## Picking out one of the films that contain aluminium by its electron affinity

We have 11 films that contain aluminium and want one whose electron affinity is 5.2 eV, plus or minus 0.1 eV. One candidate at a time, we calculate it with PBEsol in Quantum ESPRESSO 7.5.

The table below lists the band gap for every candidate, taken from earlier calculations.

\begin{tabular}{lrrr}
\hline
candidate & crystal structure & film & band gap (eV) \\
\hline
Al3GaIn2As3P3(010) & Cm & 12.1 Å & 1.1 \\
Al3Ga2AsP4(010) & Cm & 5.8 Å & 0.3 \\
YAl2N3(110) & Cmc2\_1 & 10.0 Å & 2.1 \\
Al2Ga2AsP2Cl3(100) & – & 10 Å, As at the surface & 1.3 \\
Al2B2PN3(010) & Cm & 4.0 Å & 0.6 \\
Al4InSb5(11-20) & R3m & 8.8 Å & 0.7 \\
AlGaInAs3(010) & Cm & 8.2 Å & 1.0 \\
GaAl3N4(010) & Cm & 7.8 Å & 2.4 \\
Al2GaP3(100) & I-4m2 & 5.8 Å & 0.4 \\
La2AlGaO6(100) & I4/m & 5.4 Å & 3.3 \\
AlBSbAs(11-20) & P3m1 & 3.8 Å & 0.7 \\
\hline
\end{tabular}

The choice is guided by earlier results for films that contain aluminium, in which a larger band gap mostly came with a smaller electron affinity. First we calculate AlGaInAs3(010). The result is 4.0 eV. The value is below the target, so we move to Al2GaP3(100), with its smaller band gap of 0.4 eV. It gives 5.2 eV. That is within the tolerance, so this crystal is the one we were looking for, found after two runs.